This search addresses the pressure at which MgGeO2 (C2/m) attains a mean nearest-neighbour distance of 2.0425 Å (tolerance 0.0030 Å), using VASP 6.6.1 at the rev-vdW-DF2 level. No settings other than 0, 5, 10 and 20 GPa were available for the calculations.

At 5 GPa, a value of 2.0281 Å is obtained.

The value obtained so far was too low. Since pressure usually brings the atoms closer together, the search was moved to 0 GPa, where 2.0427 Å was obtained.

This result is within the tolerance, so the search was concluded.